**Identifying a crystal with a set band gap among crystals of space group C2/m**

Among 11 crystals of space group C2/m, we search for one with a band gap of 1.436 eV within 0.100 eV. Candidates are computed one by one using r2SCAN+rVV10 in the unnamed code.

Each candidate's mean atomic mass, available beforehand, is tabulated below.

| candidate | mean atomic mass (u) |
|---|---|
| CaMg3Cl8 | 33.05 |
| NiSbS3 | 55.33 |
| CrWSi4 | 58.03 |
| SnPb3Se4 | 132.02 |
| SrW2O6 | 61.25 |
| HfSn3Se2S6 | 73.74 |
| CoCl2 | 43.28 |
| In2Ag3BiO6 | 71.52 |
| CoRu5Sn6 | 106.38 |
| ScZn2Al2InO8 | 33.75 |
| Ti3Pb2O8 | 52.77 |

Guided by earlier results for crystals of space group C2/m, in which a higher mean atomic mass mostly accompanies a smaller band gap, the search picks candidates accordingly.

The calculation for CrWSi4 comes first and returns 0.000 eV.

A lower mean atomic mass is needed, and ScZn2Al2InO8 (33.75 u) is calculated next, returning 3.375 eV.

Next comes CoCl2, whose mean atomic mass of 43.28 u is closest to the linear estimate of 47.70 u. Its result is 1.490 eV.

The result matches the target of 1.436 eV, so this crystal is the one sought.